I used PBE+D3(BJ) in SIESTA to find which of 14 crystals that contain silicon reaches a mean nearest-neighbour distance of 2.4340 Å. The tolerance was 0.0300 Å, and each run covered one candidate.

The candidates and their known mean atomic mass:

```
candidate	structure	mean atomic mass (u)
Hg6Si2O7	C2/m	91
SiP2O7	P2_1/c	20
MgSiAs2	Pna2_1	51
KAgSiF6	F-43m	32
In2Si2O7	C2/m	36
Si2CN4	Aea2	18
ZnSiN2	R-3m	30
SiC	P3m1	20
MgSiN2	Pna2_1	20
MgSiP2	Pna2_1	29
Si3PbC4	Pmm2	42
Si3P4	P6_3/m	30
MgSiSb2	Pna2_1	74
SiO2	P6_222	20
```

Earlier results for crystals that contain silicon show that those with a higher mean atomic mass mostly have a larger mean nearest-neighbour distance. I used that to choose among the candidates.

I started with SiC, which gives 1.8910 Å.

That is too low. So the next candidate has a higher mean atomic mass: MgSiAs2, at 51 u. It gives 2.4178 Å.

So this is the crystal that meets 2.4340 Å.